Calculations with PBEsol in the unnamed plane-wave code serve to find the share of Nb replaced by Te that brings the lattice parameter a of LiNbO3 (R3c) to 5.150 Å, to within 0.001 Å. Calculations are available only at 0, 7.14, 12.5 and 25 %, so the answer must be chosen from these settings.

The search begins at 7.14 % with a value of 5.140 Å. The result lies below the target, but one run cannot tell which way the setting should move. A run at 0 % gives 5.135 Å.

A straight line through the two latest results gives about 21.4 % for the target. The nearest available setting, 25 %, yields 5.150 Å. The result is within the tolerance, which ends the search after three runs.